Finding the biaxial strain in the (10-10) plane at which Al2GaInP4 (R3m) has the mean nearest-neighbour distance we want

Which biaxial strain in the (10-10) plane brings the mean nearest-neighbour distance of Al2GaInP4 (R3m) to 2.3797 Å? We accept anything within 0.0010 Å. To find out, we run PBEsol in VASP. Nothing between the listed points is computed. The available settings are -0.75, 0, +0.75 and +1.5 %.

First try: +1.5 %. That gives 2.3991 Å.

Right now we are too high. From physics, stretching a crystal usually moves its atoms apart. So the next run should use 0 %. That run gives 2.3800 Å.

This is close enough to 2.3797 Å. We are done, after two runs.